### Selection among films that contain phosphorus by electron affinity

Which of 11 films that contain phosphorus has an electron affinity of 4.91 eV, within 0.05 eV? Candidates were calculated one after another with PBE in GPAW 26.7.0. Values of the band gap from earlier calculations are available for all candidates and are collected in the table below.

| candidate | crystal structure | film | band gap (eV) |
|---|---|---|---|
| Al3AsP2(11-20) | P3m1 | 3.9 Å | 2.17 |
| Al4GaAs2P3(100) | Imm2 | 5.9 Å | 0.39 |
| AlIn2AsP2(100) | Imm2 | 6.2 Å | 0.70 |
| InBPN(11-20) | R3m | 10.2 Å | 0.26 |
| CaCd2P2(11-20) | P-3m1 | 6.5 Å | 0.47 |
| InTlP2(11-20) | R3m | 10.7 Å | 0.54 |
| Ga3As2P(11-20) | P3m1 | 7.9 Å | 1.17 |
| Al3PN2(110) | Cmc2_1 | 15.1 Å | 2.37 |
| Al3SbAsP(11-20) | P3m1 | 8.2 Å | 0.94 |
| Al3BP4(010) | Cm | 7.4 Å | 1.60 |
| SrZnPF(100) | P4/nmm | 4.0 Å | 1.27 |

Among films that contain phosphorus, a larger band gap has mostly gone with a smaller electron affinity in earlier results. The search was guided by this relation. With AlIn2AsP2(100) as the first candidate, the electron affinity is 4.64 eV. With the value below the target, we turned to Al4GaAs2P3(100), whose band gap is smaller at 0.39 eV, giving 4.94 eV. No other candidates were needed, because this crystal meets the target of 4.91 eV within the tolerance.